The search covers 8 crystals of three elements for an effective electron mass of 1.185 mₑ ± 0.040 mₑ. Each candidate is calculated separately with TASK in VASP 6.6.1. Crystal structures were relaxed beforehand with HSE06+D3. The candidates and their band gaps, from earlier calculations:

| candidate | band gap (eV) |
|---|---|
| GaBN2 (P-6m2) | 2.431 |
| ZnH6C2 (P2_1/c) | 6.209 |
| H3CF (P2_1/c) | 9.724 |
| Bi4Sb2Se3 (P-3m1) | 0.908 |
| La2Te2S (R-3m) | 2.025 |
| AsOF (Cc) | 5.581 |
| H7C11N (P2_1/c) | 2.659 |
| In2TeSe (P-3m1) | 1.323 |

Earlier results for crystals of three elements mostly pair a larger band gap with a larger effective electron mass. The next candidate is chosen on that basis.

The search starts with AsOF: effective electron mass is 1.019 mₑ. The value is too low. ZnH6C2, whose band gap is larger at 6.209 eV, gives 1.190 mₑ. This is close enough to 1.185 mₑ. The crystal sought has been found after two runs.